Our target is a strain normal to the plane of -0.19 % for SiPbP2 (P3m1), within 0.04 %. We vary the biaxial strain in the (0001) plane and calculate each setting with PBE+D3 in CP2K. At present the workflow accepts just the settings -1.6, -0.8, +0.8 and +1.6 %.

We start at -0.8 % and get 0.22 %. The result so far is too high. Since a crystal that is stretched in a plane usually gets thinner across it, the search moves to +0.8 %, which gives -0.19 %. The value is close enough to -0.19 %, so no further runs follow.